## The band gap of crystals that contain indium and a search for a target value

Among 12 crystals that contain indium, I look for one with a band gap of 2.012 eV, allowing 0.080 eV either way. Each candidate is calculated separately with optB88-vdW in CP2K 2026.2. The geometries were fixed in advance by a relaxation with PBEsol, and these calculations used them as they were. As a guide, here is the known mean atomic mass of each candidate.

```
candidate   structure  mean atomic mass (u)
ScInO3       P6_3/mmc                    42
Y4InN5           Immm                    54
InGaZnO4          R3m                    45
Al3In3S7           Pm                    50
InAu2        P6_3/mmc                   170
Al2GaIn3N6       P3m1                    46
InSn             C2/m                   117
Ga2InBP4           Pm                    49
Al5InP6          P31m                    36
LaScInN3         I4mm                    57
ScInGeSe4       I-4m2                    78
InGeBiSe4       I-4m2                   102
```

Earlier results for crystals that contain indium show that those with a higher mean atomic mass mostly have a smaller band gap. I use this to guide my choice. For Ga2InBP4, the first crystal I calculate, the result is 0.375 eV. That is too low, so I turn to a crystal with a lower mean atomic mass: ScInO3, whose mean atomic mass is 42 u. It gives 2.089 eV. This is the crystal I was looking for, so the search ends here.